Target: a maximum zone-centre vibration frequency of 257 cm⁻¹ for ZnCd3Te4 (P-43m), within 1 cm⁻¹. Setting: share of Te replaced by S. Method: PBEsol in VASP 6.6.1. Runs can be done only at 0, 25, 50, 75 and 100 %, and at no other settings.

Run one is at 100 % and comes out at 298 cm⁻¹. Run one used an extreme setting, and its value was too high. That leaves settings on one side only, and 75 % comes next, giving 275 cm⁻¹. Drawing a straight line through the last two results puts the target near 55 %. We run the nearest available setting, 50 %, and get 260 cm⁻¹. Since the last step helped but fell short, we continue to 0 %. The result is 166 cm⁻¹. Since the target falls between the results at 0 % and 50 %, we try 25 %, which lies in between. The result is 257 cm⁻¹. That is within tolerance of the target, so the search stops here after five runs.